For Pb5SeS4 (I4/mmm), the pressure giving a lattice parameter a of 4.139 Å, with a tolerance of 0.006 Å, was searched for. The calculations were carried out at the LDA level using VASP. The accessible settings are restricted to 0, 1.5, 3, 4.5 and 6 GPa, and no runs are possible at any other value.

Initially, 0 GPa was used, and 4.168 Å was obtained. So far the result is too high. It is known that pressure usually shortens the lattice parameters. Accordingly, 3 GPa is chosen as the next setting, and 4.107 Å is obtained. A linear estimate from the two most recent runs gives about 1.4 GPa. Since 1.5 GPa is the nearest available setting, it was used. The result was 4.135 Å. This lies within the tolerance, and the search is ended.